This study seeks the biaxial strain in its plane that brings the minimum direct gap of In4Se3S (single layer) to 1.90 eV, within 0.03 eV, by means of r2SCAN calculations with GPAW. Calculations could be carried out only at 0, +0.8, +1.6 and +2.4 %.

A first calculation is made at 0 %, giving 2.11 eV. A result that is too high at the outermost setting leaves only one direction open. The subsequent run therefore used +0.8 %, for which the value was 1.96 eV. The direction was right but the step too small. A run at +1.6 %, further along, gives 1.81 eV. Although +0.8 % and +1.6 % are neighbouring settings whose results enclose the target of 1.90 eV, both remain outside the tolerance. The search therefore ends without a match. The closest result, 1.96 eV, belongs to +0.8 %, and interpolation suggests that the target would be reached at about +1.12 %.